Using UPET with PET-OMAD-S+D3(BJ), the search determines the pressure at which the density of RuS2 (Pa-3) equals 6.54 g/cm³, within a tolerance of 0.02 g/cm³. The available settings are 0, 3, 6 and 9 GPa, and runs at any other setting are not possible.

A first calculation at 0 GPa yields 6.48 g/cm³. The value obtained so far is too low. Because pressure raises the density, the search moves to 6 GPa, which gives 6.67 g/cm³. The linear estimate from the last two runs is about 1.9 GPa. Taking the nearest available setting, 3 GPa, the calculation gives 6.58 g/cm³. Between 0 GPa and 3 GPa, two neighbouring settings, the result crosses the target of 6.54 g/cm³, although neither run lands within the tolerance. The workflow reports 3 GPa as the closest, with 6.58 g/cm³, and notes that interpolating linearly between the two results gives about 1.8 GPa.